Consider Sr3Ca4 (Cm). Calculations with PET-OMAD-S in UPET 0.3.1 are used to find the share of Ca replaced by La at which its mean nearest-neighbour distance equals 3.565 Å, to within 0.003 Å. We are restricted to the settings 0, 37.5, 62.5, 87.5 and 100 %, and no other runs can be performed.

The first run, at 62.5 %, gives 3.656 Å. Because the value is too high and one point fixes no direction, we take a second point at 37.5 %, where we find 3.820 Å. If the last two results are joined by a straight line, the target falls at about 76 %. We calculate at 87.5 %, the available setting nearest to it, and get 3.566 Å. At 87.5 % we obtain 3.566 Å, within the tolerance of the target, and the search is complete after three runs.